For MgO (rock salt), the biaxial strain in the (001) plane required for a band gap of 4.061 eV within 0.020 eV is located by successive PBE runs in Quantum ESPRESSO 7.5. Calculations are available only at the following settings: 0, +1, +2 and +3 %.

At 0 %, the initial calculation yields 4.472 eV. With the first result, obtained at the end of the range, exceeding the target, the remaining candidates all lie on one side. +1 % follows and yields 4.334 eV.

From a straight line through the last two runs, the target lies at about +3.0 %. The run at +3 %, the closest available setting, gives 4.054 eV. The target of 4.061 eV is thus reached within tolerance after three runs.